# Finding the thickness of a film with (001) faces that gives Li4PH (I4_1/a) a target minimum direct gap

The goal is a minimum direct gap of 1.488 eV, within 0.004 eV, for Li4PH (I4_1/a), and the setting we vary is the thickness of a film with (001) faces. All runs use WC in Quantum ESPRESSO 7.5. Before these calculations, all structures were relaxed with r2SCAN. Only the settings 6, 9, 12.1 and 15.1 Å are available for runs, so the search is limited to these.

The first run, at 12.1 Å, gives 1.499 eV. That is above the target. To see which way the value moves, we also ran at 9 Å and obtained 1.650 eV.

The last step went the wrong way, so the next run is on the other side, at 15.1 Å. It gives 1.488 eV. That is close enough to the target of 1.488 eV, and no further runs are needed.